Finding the biaxial strain in the (0001) plane at which MgZnO2 (R-3m) reaches a target volume per atom

The aim of this part is to find the biaxial strain in the (0001) plane at which the volume per atom of MgZnO2 (R-3m) reaches 9.683 Å³, to within 0.020 Å³, using PBE calculations in VASP. Only the settings -1.5, -0.75, 0, +0.75 and +1.5 % were available for the runs.

I started with a run at 0 %, which gives 9.889 Å³. Physics gives a clear hint here: stretching a crystal usually gives it more volume. With the value too high, the next setting to try was -1.5 %, and it produced 9.678 Å³. This is close enough to the target of 9.683 Å³, so the search ended after two runs. Interpolation between the runs places exactly 9.683 Å³ at roughly -1.464 %.